# Tuning the mean nearest-neighbour distance of Zr3Hf2Ti2N7 (C2/m) by strain along [001] under uniaxial stress

To find the strain along [001] under uniaxial stress at which the mean nearest-neighbour distance of Zr3Hf2Ti2N7 (C2/m) comes to 2.198 Å within 0.001 Å, we ran SevenNet-0 calculations in SevenNet. Only the settings -3, -2, -1 and 0 % were available for the runs.

At -3 %, the first calculation gave 2.180 Å. Because stretching a crystal usually moves its atoms apart and the last result was too low, the next setting followed directly: -1 %. Its run gave 2.197 Å. The value was within the tolerance, so we stopped after two runs.